The band gap across crystals that contain oxygen and a match to the target

The question was which of these 12 crystals that contain oxygen reaches a band gap of 1.886 eV, give or take 0.080 eV. I worked through them one by one with LDA in GPAW. I should mention that the geometries were relaxed beforehand with PBEsol. Here are the candidates with their mean atomic mass, which I had beforehand:

| candidate | structure | mean atomic mass (u) |
|---|---|---|
| MgGeO3 | C2/m | 29.0 |
| AlB2BiO6 | C2 | 35.4 |
| HfGeO4 | P2/c | 52.5 |
| CaMgO4 | P2_1/c | 21.4 |
| CeO2 | fluorite | 57.4 |
| AlInO3 | Cm | 38.0 |
| Mg5ZnO6 | C2/m | 23.6 |
| LaYScAlO6 | R3 | 39.6 |
| KTaO3 | cubic perovskite | 53.6 |
| NbTeO | Cmmm | 78.8 |
| ZrHfTi2O8 | Imm2 | 41.1 |
| YAl2GaO6 | Cm | 30.9 |

Earlier results for crystals that contain oxygen show that those with a higher mean atomic mass mostly have a smaller band gap, so I used that to guide my choice.

First up was AlInO3, at 2.001 eV.

That was too high. I tried LaYScAlO6 next, with a mean atomic mass of 39.6 u, which is higher, and found 4.268 eV.

The result for LaYScAlO6 moved away from the target, against the rule of thumb, so the mean atomic mass clearly isn't all that counts. I carried on with the search. With the value too high, the next candidate is NbTeO, with a higher mean atomic mass (78.8 u). It yields 0.000 eV.

A linear estimate from the two latest results gives a mean atomic mass near 61.5 u. I picked CeO2, whose mean atomic mass of 57.4 u is closest, and found 1.916 eV.

So this is the crystal I was looking for, and I stopped after four runs.